## The biaxial strain in the (100) plane required for a given volume per atom of SnO2 (rutile)

The question considered here is at which biaxial strain in the (100) plane the volume per atom of SnO2 (rutile) reaches 12.106 Å³, to within 0.010 Å³. It is answered by calculations with r2SCAN in VASP. Calculations can be performed only at the following settings: -0.75, 0, +0.75 and +1.5 %.

The search begins at 0 %, where the value obtained is 12.145 Å³. At this stage the result is too high. It is known that stretching a crystal usually gives it more volume, and the search therefore moves to -0.75 %, where the value is 12.077 Å³. The target of 12.106 Å³ lies between the results for the neighbouring settings -0.75 % and 0 %, but neither result is within the tolerance. The closer of the two is -0.75 %, with 12.077 Å³. A straight line between the two results reaches the target at about -0.43 %.